### Which of the crystals of four elements has the wanted Debye temperature

Calculations with PBE, run in VASP, are used here to find which of 10 crystals of four elements has a Debye temperature of 569.78 K, within a tolerance of 20.00 K, testing one candidate at a time.

The mean atomic mass needs no new calculation, since it is known for every candidate. Here it is.

```
candidate	structure	mean atomic mass (u)
In4SbAsP2	R3m	90
AlInB2N4	Pm	27
Sc2AlInN4	C2/m	36
ScAlGaN3	I4mm	31
Ga2InBSb4	P3m1	94
Al3GaP2N2	Pm	30
Mg2Hg2SeS3	P3m1	78
Na2LiInP2	P-4m2	38
YSc2InN4	P2/m	44
La2AlBiO6	R-3	61
```

The choice of candidates is guided by what earlier results show for crystals of four elements: a higher mean atomic mass usually comes with a lower Debye temperature.

1. For ScAlGaN3, tried first, the Debye temperature is 811.74 K.
2. The result is above the target. Turning to a crystal with a higher mean atomic mass, we pick La2AlBiO6 (61 u) and get 341.37 K.
3. A straight line through the last two results puts the target at a mean atomic mass of about 46 u. Of the candidates left, YSc2InN4 comes nearest (44 u), and it gives 636.68 K.

After three runs, the search comes up empty. The results point to a mean atomic mass somewhere between 44 u and 61 u for the wanted crystal, but no remaining candidate has one there. The nearest was YSc2InN4, at 636.68 K.